### A target bulk modulus among crystals that contain gallium

Which of 11 crystals that contain gallium has a bulk modulus of 54.8 GPa, within 6.0 GPa? The bulk modulus is calculated with PET-OMat-S+D3(BJ) in UPET, one candidate at a time. From earlier calculations, the mean nearest-neighbour distance of every candidate is already known.

```
candidate           mean nearest-neighbour distance (Å)
GaIn3Sb4 (P-43m)                                 2.7403
Al2GaP3 (P3m1)                                   2.3583
Ga2Te5 (I4/m)                                    2.7157
Y6ScGaN8 (C2/m)                                  2.3422
Al3Ga2InP6 (Cm)                                  2.3685
AlGa4InN6 (R3)                                   1.9429
Sc2GaIn2N5 (Cm)                                  2.2097
Ga3Se2S (Cm)                                     2.4095
GaP (R-3m)                                       2.2872
Ga2InSb3 (C222)                                  2.6911
Al2GaInN4 (P4/mmm)                               2.0417
```

Earlier results for crystals that contain gallium link mean nearest-neighbour distance and bulk modulus: where the mean nearest-neighbour distance is larger, the bulk modulus is mostly lower. This rule guides the search.

The first candidate is Ga3Se2S, and its bulk modulus comes out as 32.0 GPa.

Too low, so the search moves to a smaller mean nearest-neighbour distance. Y6ScGaN8, at 2.3422 Å, gives 165.9 GPa.

A linear estimate puts the target near a mean nearest-neighbour distance of 2.3980 Å, so Al3Ga2InP6, the nearest remaining at 2.3685 Å, comes next. The result is 81.5 GPa.

No untried candidate has a mean nearest-neighbour distance between 2.3685 Å and 2.4095 Å, which is where the results so far and the search rule put the wanted crystal. The search therefore stops. Its closest result was 32.0 GPa, for Ga3Se2S.